# Candidate search for a specified lattice parameter a among crystals of space group R3m that contain arsenic

Among 9 crystals of space group R3m that contain arsenic, a crystal with a lattice parameter a of 4.1938 Å, within 0.0600 Å, was sought. Candidates were calculated one after another using PW91 in SIESTA.

For each candidate, the mean atomic mass was known beforehand:

```
candidate	mean atomic mass (u)
Hg2AsI	151
Hg2AsCl	128
TiCrAsC	47
CdPtAs2	114
AlInAs2	73
Hg2AsBr	139
InBAs2	69
B2AsN	28
In5As2P3	82
```

Candidates were picked using a trend seen in earlier results for crystals of space group R3m that contain arsenic, where those with a higher mean atomic mass mostly showed a larger lattice parameter a.

The first calculation, for Hg2AsBr, gave 4.4860 Å.

The value was too high. The search moved to a lower mean atomic mass with CdPtAs2 (114 u), which gave 4.2237 Å.

The tolerance was met with this crystal, and the search ended.